Matching a target surface energy within a set of films with (010) faces that contain antimony

A search is made among 12 films with (010) faces that contain antimony for a surface energy of 0.977 J/m², within 0.020 J/m². One candidate at a time is calculated, with PBEsol in VASP.

Values of mean nearest-neighbour distance from earlier calculations are given for each candidate in the table below.

```
candidate        crystal structure    film  mean nearest-neighbour distance (Å)
InNi2Sb(010)                Pmn2_1  12.2 Å                                 2.52
GaIn2Sb2As(010)               Imm2   8.6 Å                                 2.76
Ga2InSb2P(010)                Imm2   8.6 Å                                 2.55
MgIn2Sb(010)                    Cm   4.1 Å                                 2.90
Sb4Te3Se3(010)                C2/m   8.3 Å                                 2.68
Al3SbPN(010)                    Cm   7.3 Å                                 2.07
Al2CdSnSb4(010)                 Cm  11.2 Å                                 2.69
BaSbBr(010)                   Fdd2   5.1 Å                                 2.91
AlIn2Sb3(010)                 Imm2   6.8 Å                                 2.74
Sb4Te5Se(010)                   Cm   8.5 Å                                 2.75
ReSb4(010)                     P-1  12.9 Å                                 2.62
NiSb2(010)                    Pnnm  15.7 Å                                 2.49
```

Earlier results for films with (010) faces that contain antimony show that those with a larger mean nearest-neighbour distance mostly have a lower surface energy. This was used to guide the choice.

1. The first candidate is Al2CdSnSb4(010), with a surface energy of 0.509 J/m².
2. The value lies below the target. A smaller mean nearest-neighbour distance is therefore sought, and NiSb2(010), at 2.49 Å, gives 0.981 J/m².

The crystal sought has been found.